The search covers 17 films that contain molybdenum and seeks a density of states near the Fermi level of 0.43 states/eV per atom, within 0.03 states/eV per atom, using PBE in Quantum ESPRESSO for one candidate after another. Earlier calculations give the mean nearest-neighbour distance of each candidate, as the following table lists.

| candidate | crystal structure | film | mean nearest-neighbour distance (Å) |
|---|---|---|---|
| TaNb2Mo(010) | – | 9 Å, Ta at the surface | 2.78 |
| NbPd2MoSi2(100) | Pmn2_1 | 3.7 Å | 2.45 |
| MoSi3C4(11-20) | P3m1 | 7.8 Å | 1.86 |
| TiMoN2(10-10) | P-3m1 | 9.9 Å | 2.09 |
| W2MoSi6(100) | C2/m | 5.9 Å | 2.43 |
| MoP(11-20) | WC type | 9.7 Å | 2.43 |
| RuMoN2(11-20) | P6_3/mmc | 5.8 Å | 2.03 |
| TiMo4(110) | I4/m | 15.0 Å | 2.65 |
| W5Mo(010) | Cmmm | 6.8 Å | 2.70 |
| RuMo(11-20) | WC type | 9.7 Å | 2.61 |
| VMoGe4(010) | P2_1/m | 3.4 Å | 2.53 |
| MoGe2(101) | I4/mmm | 9.3 Å | 2.65 |
| VNi4Mo(100) | C2/m | 4.2 Å | 2.45 |
| WMoSi2Ge2(010) | Cmmm | 8.1 Å | 2.56 |
| TiMo(100) | Cmmm | 9.5 Å | 2.62 |
| RbRuMoAs2(100) | I-4m2 | 3.9 Å | 2.68 |
| WMoN2(11-20) | P6_3/mmc | 5.7 Å | 2.08 |

Among films that contain molybdenum, a larger mean nearest-neighbour distance mostly goes with a higher density of states near the Fermi level, according to earlier results. The search uses this to choose candidates.

The search starts with RbRuMoAs2(100), whose density of states near the Fermi level comes out at 1.00 states/eV per atom. That is too high, so the next candidate has a smaller mean nearest-neighbour distance: TiMoN2(10-10), with a mean nearest-neighbour distance of 2.09 Å. It gives 0.44 states/eV per atom. TiMoN2(10-10) meets the target with 0.44 states/eV per atom, after two runs.